**Search among crystals of space group R3m for a target shear modulus**

Sought: a crystal among 11 crystals of space group R3m whose shear modulus is 22.8 GPa, within 2.0 GPa. The shear modulus is obtained with MACE-MPA-0 in MACE, for one candidate at a time.

Earlier calculations provide the mean nearest-neighbour distance of every candidate. The values are shown below.

```
candidate    mean nearest-neighbour distance (Å)
AlCuO2                                      1.83
Hf4TeS7                                     2.58
Ti3NbCo8                                    2.49
CaZnPt3O8                                   2.07
NbVSiC                                      2.23
Ag6SbPTe6                                   2.75
Al8Sb4AsP3                                  2.46
MgRh4O8                                     2.01
AgInTe2                                     2.80
Al2Ga2InSb5                                 2.70
Mn2CoNiSb2                                  2.54
```

For crystals of space group R3m, earlier results indicate that the shear modulus mostly falls as the mean nearest-neighbour distance rises. Candidates were therefore chosen on this basis. First, MgRh4O8 is calculated, giving a shear modulus of 28.5 GPa. Since the value is too high, a candidate with a larger mean nearest-neighbour distance is chosen. CaZnPt3O8 (2.07 Å) gives 32.0 GPa. With CaZnPt3O8, the search moves away from the target, contrary to the rule of thumb. The mean nearest-neighbour distance is therefore not decisive on its own. The search is continued. With the result too high, NbVSiC is taken next, as its mean nearest-neighbour distance of 2.23 Å is larger. It gives 65.7 GPa. For NbVSiC, the value moves away from the target, which shows that the mean nearest-neighbour distance is not the only factor. The search is continued nonetheless. Since the value is too high, a candidate with a larger mean nearest-neighbour distance is chosen. Ag6SbPTe6 (2.75 Å) gives 6.3 GPa. The straight line through the two latest results indicates a mean nearest-neighbour distance of about 2.61 Å. Among those left, Hf4TeS7, at 2.58 Å, is nearest. It yields 23.1 GPa. The target 22.8 GPa is thereby met, so this crystal was taken as the one looked for.